Of 14 crystals that contain barium, the aim was to identify one with a Debye temperature of 317.07 K, to within 10.00 K. The Debye temperature was obtained with MACE-MPA-0 in MACE, candidate by candidate. For each candidate, the volume per atom from earlier calculations is collected in the table below.

| candidate | structure | volume per atom (Å³) |
|---|---|---|
| Ba3Sn2B6O16 | P-1 | 12.983 |
| BaPdSiGe2 | I4mm | 21.670 |
| BaSr2Ru3O9 | P4/mmm | 12.877 |
| BaLi5 | P6/mmm | 28.677 |
| Ba3Zr2HfO9 | P-3m1 | 15.235 |
| BaCaRu2O6 | P4/mmm | 12.766 |
| BaCa3Sb2O | I4mm | 28.653 |
| Ba3PN | Pm-3m | 31.236 |
| Ba2ZrTiSe6 | Fm-3m | 27.626 |
| BaSrHf2O6 | Pmm2 | 14.525 |
| Ba3HfSn2O9 | P4/mmm | 14.716 |
| Ba2Sn3O8 | C2/m | 16.768 |
| BaZr2SnO6 | Pmm2 | 15.365 |
| BaSrZrRuO6 | F-43m | 13.951 |

Among crystals that contain barium, earlier results had shown that a larger volume per atom was mostly accompanied by a lower Debye temperature. I used this to choose the next candidate.

Starting with Ba3HfSn2O9, the Debye temperature was found to be 464.85 K. The value exceeded the target, and Ba2ZrTiSe6, whose volume per atom of 27.626 Å³ was larger, was calculated next. It gave 228.92 K. Based on a linear estimate from the last two results, the target corresponded to a volume per atom of about 22.802 Å³. Next came BaPdSiGe2, the nearest remaining candidate (21.670 Å³), which gave 263.41 K. This was too low, so a crystal with a smaller volume per atom was tried next: Ba2Sn3O8, with a volume per atom of 16.768 Å³. It gave 316.71 K. This crystal met the target within the tolerance, which concluded the search after four runs.